At which thickness of a film with (11-20) faces does the density of states near the Fermi level of BaSi2 (P6/mmm) come to 0.388 states/eV per atom, within 0.008 states/eV per atom? The question is addressed by calculations with PBE, carried out in SIESTA. The calculations start from structures previously relaxed with PBEsol. Because the runs were restricted to 4.1, 6.1, 8.2 and 10.2 Å, intermediate settings are not considered here.

A first calculation is made at 6.1 Å and gives 0.459 states/eV per atom. With the result above the target and no direction yet known, a second run at 4.1 Å is needed. It gives 0.480 states/eV per atom.

Since the last step moved away from the target, the search turns to the other side, to 8.2 Å, which gives 0.383 states/eV per atom. The target is reached at 8.2 Å, which gives 0.383 states/eV per atom. In total, three runs were made.